This search covers 10 antimony-doped crystals. The goal is a maximum gap near the Fermi level of 1.53 eV, within 0.05 eV. Candidates are calculated one at a time with r2SCAN+D3(BJ) in the unnamed code.

The table below lists the distance to the site's neighbours of each candidate from earlier calculations.

```
candidate     crystal structure                      defect  mean distance to neighbours (Å)
SrCuSeF                  P4/nmm  Sb-doped, cell of 32 atoms                             2.55
Cd2SiGeO6                    R3  Sb-doped, cell of 40 atoms                             2.00
Mg2Cd3Te3Se2                 Cm  Sb-doped, cell of 30 atoms                             2.76
GeBiTe3                   P-31m  Sb-doped, cell of 30 atoms                             3.11
MoS2                        R3m  Sb-doped, cell of 48 atoms                             2.72
SiS2                       Ibam  Sb-doped, cell of 36 atoms                             2.48
CuCSN                       R3m  Sb-doped, cell of 32 atoms                             2.08
CdCu2SiS4                Pmn2_1  Sb-doped, cell of 32 atoms                             2.50
YSiTe3                    P-31m  Sb-doped, cell of 30 atoms                             2.53
Zn3CdS4                    P3m1  Sb-doped, cell of 32 atoms                             2.68
```

Earlier data on antimony-doped crystals help here. In these, the maximum gap near the Fermi level is mostly smaller where the distance to the site's neighbours is larger. This tells us which candidate to try.

1. We begin with Sb-doped Cd2SiGeO6, which gives 2.27 eV.
2. Too high. We move to a larger distance to the site's neighbours and choose Sb-doped SiS2 (2.48 Å). The result is 1.86 eV.
3. By a straight line through the last two results, we need a distance to the site's neighbours of about 2.87 Å. Sb-doped Mg2Cd3Te3Se2 has 2.76 Å, the nearest value left. Its result is 1.27 eV.
4. A straight line through the last two results puts the target at a distance to the site's neighbours of about 2.64 Å. Of the remaining candidates, Sb-doped Zn3CdS4 comes nearest, with 2.68 Å. It gives 1.44 eV.
5. The result is below the target. The next candidate should have a smaller distance to the site's neighbours. We take Sb-doped SrCuSeF, whose distance to the site's neighbours is 2.55 Å. It gives 1.54 eV.

The result is close enough to the target. This crystal is the answer.